For CsPbI3 (cubic perovskite), the pressure is varied until the minimum direct gap comes within 0.04 eV of 1.76 eV, with each setting calculated in GPAW 26.7.0 at the HSE06@PBE level. Prior to these calculations, all structures were relaxed with PBE. Calculations can be performed only at 0, 1, 2, 3 and 4 GPa.

At 0 GPa, a value of 1.86 eV is obtained in the first run. The first run was made at the extreme setting of the range, and the value obtained there was too high. Only settings on one side remain, so 1 GPa is run next. It gives 1.64 eV. A setting within the tolerance is not found. The results for the adjacent settings 0 GPa and 1 GPa lie on either side of the target of 1.76 eV, each outside the tolerance. Of the two, 0 GPa is closer, at 1.86 eV. The target is estimated to be reached at about 0.5 GPa by a straight line between them.